For Zr3HfO8 (I-42m), the question is which biaxial strain in the (001) plane brings the band gap to 4.26 eV, within 0.01 eV. Runs with RPBE in GPAW 26.7.0 settle it. All crystal structures were first relaxed with a different method, namely PBE, and then used in these calculations. For this question the available settings are -3.6, -2.4, -1.2 and 0 %, and the answer must be drawn from among them.

A first calculation at 0 % yields 4.02 eV.

Because the opening run used a setting at the end of the range and fell short, every remaining candidate lies on a single side of it. We take -1.2 % next and obtain 4.10 eV.

Drawing a straight line through the last two results, we expect the target at about -3.6 %. The closest setting we can use is -3.6 %. It gives 4.26 eV.

This lies within the tolerance of the target, so the search ends after three runs.